Tuning the Poisson's ratio of HgS (zinc blende) through the share of Hg replaced by Be

The aim is to find the share of Hg replaced by Be at which the Poisson's ratio of HgS (zinc blende) reaches 0.3737, within 0.0080. Calculations with PBEsol in VASP are used to answer this. Only the settings 0, 25, 50, 75 and 100 % were available for the runs.

We start at 100 %, where the calculation yields 0.2223. The opening run sat at one end of the available settings, and the value it produced was too low. The remaining candidates all lie on one side, so 50 % comes next. Its result is 0.3191. From the last two runs, a linear estimate puts the target at about 22 %. The closest setting available is 25 %, and there the result is 0.3481. A straight line through the last two runs reaches the target at about 3 %. The nearest available setting is 0 %, which gives 0.3790. The result lies within the tolerance, and the search is complete after four runs.